# Biaxial strain in the (100) plane and the in-plane stress of AlBN2 (Cm)

Calculations with PET-MAD-S 1.6 in UPET are used to identify the biaxial strain in the (100) plane that brings the in-plane stress of AlBN2 (Cm) to 4.7 GPa, within 1.0 GPa. Results can be obtained at -1.6, -0.8, +0.8 and +1.6 %, and at no other settings.

At +1.6 %, the first run produces a value of 10.4 GPa.

The result so far is too high. The relation that more stretching needs more tensile stress determines the side on which the search continues, and the calculation at -0.8 % yields -5.1 GPa.

The last two runs, joined by a straight line, indicate the target at roughly +0.72 %. The closest setting that can be used is +0.8 %, where the result is 5.3 GPa.

This agrees with the target within the tolerance, so no further calculation is required.